Matching a target change in volume per atom within a set of point defects in crystals that contain sulfur

Target: a change in volume per atom of −2.234 %, within 0.100 %, among 11 point defects in crystals that contain sulfur. Candidates are calculated one at a time with r2SCAN+rVV10 in VASP.

Distance to the site's neighbours from earlier calculations, by candidate:

```
candidate  crystal structure                                              defect  mean distance to neighbours (Å)
Ge8Se7S                   Pm                                            12.5% Ga                            2.559
Mo2Te2SeS               P3m1                          Bi-doped, cell of 24 atoms                            3.101
SnS2                  P6_3mc                          Re-doped, cell of 24 atoms                            2.400
Gd2SO2                 P-3m1                                             8.33% N                            2.347
HfSnS4                  P3m1                                               25% P                            2.690
WMo3Te4S4                 Pm                          Ta-doped, cell of 24 atoms                            2.603
Ge4SnTe4S                R3m                          Sb-doped, cell of 30 atoms                            2.769
Sb2Te2S                  R3m  12.5% Bi, +1.2% biaxial strain in the (0001) plane                            3.162
HfPtSn2S8               P3m1                          Se-doped, cell of 36 atoms                            2.669
GeS                     Pnma                          Sn-doped, cell of 32 atoms                            2.632
ZrSnS4                  P2/m                          Se-doped, cell of 24 atoms                            2.708
```

For point defects in crystals that contain sulfur, earlier results indicate that distances to the site's neighbours and changes in volume per atom mostly rise together. Candidates are chosen accordingly. Starting with Se-doped HfPtSn2S8, the calculation gives 0.683 %. A candidate with a smaller distance to the site's neighbours should bring the value down. The next one is Re-doped SnS2, whose distance to the site's neighbours is 2.400 Å, and it gives −2.246 %. With a target of −2.234 %, this crystal meets the criterion, and no further crystals are needed.